To find a band gap of 0.8 eV, within 0.1 eV, among 13 crystals that contain gallium, I ran r2SCAN calculations in VASP 6.6.1 for one candidate after another. From earlier calculations, the volume per atom is already available for all candidates:

| candidate | structure | volume per atom (Å³) |
|---|---|---|
| Ga3InP4 | P-4m2 | 21.5 |
| GaIn | zinc blende | 30.3 |
| Ga2InAs3 | P3m1 | 24.6 |
| GaAl3N4 | P-4m2 | 10.7 |
| AlGaBi2 | P-4m2 | 32.3 |
| Ga4Sb3As | P3m1 | 27.3 |
| Ga3AlAs4 | Cm | 22.8 |
| Ga4SbP3 | P-43m | 22.2 |
| Ga3Sb | I4/mmm | 21.5 |
| Ga3BAs4 | P-43m | 20.3 |
| Ga4SbAs3 | I-42m | 24.2 |
| GaBSb2 | P-4m2 | 23.2 |
| Ga3AlN4 | Cmm2 | 11.2 |

The choice of the next candidate is guided by earlier results for crystals that contain gallium, in which a larger volume per atom mostly coincided with a smaller band gap. For the first candidate, GaBSb2, the band gap comes out as 0.0 eV. That is too low, so the next candidate should have a smaller volume per atom: Ga3BAs4, at 20.3 Å³. It gave 0.8 eV. This is the crystal in question, and the search ends after two runs.